**A search of crystals of space group P-43m by elastic constant C12**

The goal is to find which of 16 crystals of space group P-43m has an elastic constant C12 of 43.9 GPa, within 4.0 GPa. The elastic constant C12 is calculated with r2SCAN in the unnamed plane-wave code, one candidate at a time. For each candidate, the mean nearest-neighbour distance is already known from earlier work. The table shows these values.

```
candidate  mean nearest-neighbour distance (Å)
Y3ZnTlP4                                 2.631
In4PN3                                   2.239
GeSn4C3                                  2.283
FeCu3S4                                  2.246
B4PN3                                    1.665
GaIn3Sb4                                 2.743
NbAu3Se4                                 2.539
Cu4SO                                    1.887
Ge7Sn                                    2.496
Ge3Sn5                                   2.690
CrReO4                                   1.805
Ga4PN3                                   2.034
Si7Ge                                    2.364
ZnHg3Se4                                 2.548
Al4PN3                                   1.992
GePb4C3                                  2.394
```

Earlier results for crystals of space group P-43m show a trend. Those with a larger mean nearest-neighbour distance mostly have a lower elastic constant C12. We use this to guide the choice.

The search begins with B4PN3. Its elastic constant C12 is 137.0 GPa. The value lies above the target. A crystal with a larger mean nearest-neighbour distance is therefore next. This is Ge7Sn, at 2.496 Å. The result is 41.6 GPa. The result lies within the tolerance. This crystal is the answer, found after two runs.